Finding the pressure that gives TiRuCN (P6_3mc) a set volume per atom

At which pressure would the volume per atom of TiRuCN (P6_3mc) come to 9.760 Å³, within 0.020 Å³? We answered this with PBEsol runs in VASP. Runs were possible only at 0, 2, 4 and 6 GPa.

At 0 GPa, the first result was 10.066 Å³. Because pressure lowers the volume per atom, and the value so far was too high, we moved to 4 GPa. It gave 9.851 Å³. Following a straight line through the previous two runs to about 5.7 GPa, we ran at the nearest setting, 6 GPa, and obtained 9.759 Å³. This was within the tolerance, and the search ended after three runs.